Target volume per atom for CsBr (rock salt): a scan over pressure

The target is a volume per atom of 40.31 Å³ for CsBr (rock salt), with a tolerance of 0.30 Å³. The setting varied is the pressure. Each run uses LDA in CP2K. Only the settings 0, 1, 2 and 3 GPa were available for the runs.

We begin at 0 GPa. The result is 44.06 Å³. The value obtained so far is too high. Since pressure lowers the volume per atom, the search moves to 1 GPa. This run gives 41.83 Å³.

A straight line through the last two runs reaches the target at about 1.7 GPa. The nearest available setting is 2 GPa. It gives 40.15 Å³. This value meets the target of 40.31 Å³ within the tolerance. The search is complete.